The band gap of InSb3S6 (R3m) should come to 0.418 eV, within 0.004 eV. Runs with PBE+D3(BJ) in VASP search for the shear strain between [11-20] and [1-100] that gives it. The only available settings are 0, +2.25, +4.5 and +6.75 %.

Starting at 0 % gives 0.426 eV. Because the first run already sits at the end of the available range and its result is too high, the search continues on the one remaining side with +4.5 %, which yields 0.384 eV. Since the results at 0 % and +4.5 % bracket the target, +2.25 % is tried next and gives 0.416 eV. This is within tolerance of the target, so the search ends. An interpolation between runs gives about +1.80 % for exactly 0.418 eV.